### Adjusting strain along [110] under uniaxial stress to reach a target mean nearest-neighbour distance for TaP (I4_1md)

The question is which strain along [110] under uniaxial stress brings the mean nearest-neighbour distance of TaP (I4_1md) to 2.5197 Å, within 0.0003 Å. It is answered by HSE06 calculations carried out with the unnamed code. Runs are available at -0.8, 0, +0.8 and +1.6 % and at no intermediate or further settings.

The first run, at 0 %, gives 2.5171 Å. The result so far is too low. Since stretching a crystal usually moves its atoms apart, the next run used +0.8 %, which gave 2.5187 Å.

A straight line through the last two runs reaches the target at about +1.30 %. The nearest available setting is +1.6 %, which gives 2.5203 Å. The results for the neighbouring settings +0.8 % and +1.6 % enclose 2.5197 Å, but both miss it by more than the tolerance. The search therefore finds no suitable setting. The closest value is 2.5203 Å for +1.6 %, and a straight line between the two results gives about +1.30 %.